Goal: find the share of S replaced by Se at which MoTeS (single layer) has a lattice parameter a of 3.44 Å within 0.01 Å, using MACE-MPA-0 calculations in MACE. At settings other than 0, 33.3, 66.7 and 100 %, no runs can be done.

A first calculation at 0 % returns 3.35 Å. With the first run at a limit of the range and its value too low, the remaining choices all lie on one side. The run at 33.3 % yields 3.37 Å.

Not yet far enough. At 100 %, further along, the value is 3.44 Å. The target of 3.44 Å is met within the tolerance, and the search is complete after three runs.

The table gives every run in order of execution.

```
share replaced (%)  a (Å)
0                    3.35
33.3                 3.37
100                  3.44
```